Out of 9 crystals of space group Fm-3m, I looked for one with a transverse speed of sound of 2.9 km/s, within 0.1 km/s. Each candidate was calculated in turn using PET-OMAD-S in UPET.

Values of the mean nearest-neighbour distance from earlier calculations are available for all the candidates and are listed in the table.

```
candidate  mean nearest-neighbour distance (Å)
K2TaVO6                                   2.07
NaTl2RhF6                                 2.21
Na6CdI8                                   3.10
Ba2YTaO6                                  2.21
Sr6BiPN2                                  2.75
Ba2NbAlO6                                 2.14
NaPF6                                     1.71
Cs2NaInF6                                 2.33
K2TaNbO6                                  2.16
```

The choice of candidates was guided by earlier results for crystals of space group Fm-3m, in which a larger mean nearest-neighbour distance is mostly accompanied by a lower transverse speed of sound. I began with K2TaNbO6, which gives 4.4 km/s. Since the result is too high, I moved to Sr6BiPN2, whose mean nearest-neighbour distance is larger at 2.75 Å, and this gives 2.9 km/s. As this falls within the tolerance, this crystal is the one sought, and no further crystals were examined.